Which of 12 films that contain tungsten has a density of states near the Fermi level of 0.345 states/eV per atom, within 0.040 states/eV per atom? The density of states near the Fermi level is calculated for one candidate at a time. The calculations use PBEsol in the unnamed plane-wave code.

The table below shows the mean nearest-neighbour distance for each candidate. These values come from earlier calculations.

| candidate | crystal structure | film | mean nearest-neighbour distance (Å) |
|---|---|---|---|
| V4W3(101) | I4/mmm | 9.1 Å | 2.5297 |
| WSiAs(001) | – | 8 Å, As at the surface | 2.6240 |
| TiW(001) | P2_1/m | 10.3 Å | 2.5991 |
| W3Mo2(010) | Fmmm | 4.5 Å | 2.5699 |
| WO2(110) | P4_2/mnm | 10.5 Å | 1.9415 |
| Ru2W2SeO7(010) | – | 14 Å, Se at the surface | 1.9981 |
| TaWMo(100) | I4mm | 4.8 Å | 2.5799 |
| TiTaWC3(11-20) | P3m1 | 7.7 Å | 2.0812 |
| Nb2W(001) | I4/mmm | 9.7 Å | 2.7310 |
| Al4CuW(110) | Cmme | 9.0 Å | 2.5112 |
| TaWSi4(010) | Cmmm | 15.9 Å | 2.5747 |
| TiWC2(11-20) | R-3m | 6.1 Å | 2.0528 |

Earlier results cover films that contain tungsten. In them, the density of states near the Fermi level is mostly higher where the mean nearest-neighbour distance is larger. This helps decide which candidate to try. The first candidate is W3Mo2(010). Its density of states near the Fermi level comes out at 0.924 states/eV per atom. The value is too high. The next crystal, TiTaWC3(11-20), has a smaller mean nearest-neighbour distance: 2.0812 Å. It gives 0.500 states/eV per atom. The result is above the target. A crystal with a smaller mean nearest-neighbour distance is needed. WO2(110) has a mean nearest-neighbour distance of 1.9415 Å, and it gives 0.352 states/eV per atom. The search ends here. This crystal is the one sought.